This search goes through 11 crystals that contain tungsten to find one with a formation energy of −0.5827 eV/atom within 0.1000 eV/atom. Candidates are calculated one by one using PBEsol in the unnamed plane-wave code. The table below lists the mean nearest-neighbour distance of each candidate, taken from earlier calculations.

```
candidate	structure	mean nearest-neighbour distance (Å)
Pt3W	I4/mmm	2.74
PtIrW2	Pmm2	2.73
TaWMo4	Cmmm	2.72
Ti2WSi6	C222	2.53
HfNb2WN4	P-6m2	2.17
W6Si2Ge	P-62m	2.58
Cu2PtW	P4/mmm	2.66
RuW	WC type	2.72
Nb3WO8	C2/m	2.00
Hf4W2SiGeO16	P-4m2	1.84
NbW	Cmme	2.73
```

Among crystals that contain tungsten, a larger mean nearest-neighbour distance mostly goes with a higher formation energy, according to earlier results. That helps us decide which candidate to try. The search begins with Nb3WO8. Its formation energy is −2.4247 eV/atom. That is too low, so we move to a crystal with a larger mean nearest-neighbour distance: W6Si2Ge, at 2.58 Å. It gives 0.0380 eV/atom. A straight line through the last two results puts the target at a mean nearest-neighbour distance of about 2.43 Å. Among the remaining candidates, Ti2WSi6 comes nearest (2.53 Å), and it gives −0.6133 eV/atom. This crystal meets the target of −0.5827 eV/atom within the tolerance, so we stop after three runs.